The question here is which strain along [0001] under uniaxial stress gives WMoSe3S (P3m1) a minimum direct gap of 1.195 eV, within 0.007 eV, and we settled it with GLLB-SC calculations in GPAW 26.7.0. We took structures that had already been relaxed with rev-vdW-DF2. The available runs are restricted to -3, -1.5, 0, +1.5 and +3 %, and intermediate settings were not computed.

The first run, at 0 %, gives 1.231 eV. This is too high, and since one run does not show which way to go, we made a second run at +1.5 %, which gives 1.264 eV. A straight line through the last two runs reaches the target at about -1.6 %. The nearest available setting is -1.5 %, which gives 1.192 eV. That is close enough to the target, 1.195 eV, and the search stops here after three runs.

The table below lists all runs described above, in the order in which they were made.

| strain (%) | minimum direct gap (eV) |
|---|---|
| 0 | 1.231 |
| 1.5 | 1.264 |
| -1.5 | 1.192 |